Target: a density of 7.31 g/cm³ for ZrN (rock salt), within 0.01 g/cm³. The setting varied is biaxial strain in the (001) plane, and each run is carried out with PBEsol in the unnamed plane-wave code. The permitted settings are fixed at 0, +0.8, +1.6 and +2.4 %, and no other values can be requested.

A first calculation at 0 % returns 7.41 g/cm³. At this point the result is too high. It is known that stretching a crystal usually lowers its density, so the search moves to +0.8 %, obtaining 7.31 g/cm³. This meets the target of 7.31 g/cm³ within the tolerance, which concludes the search.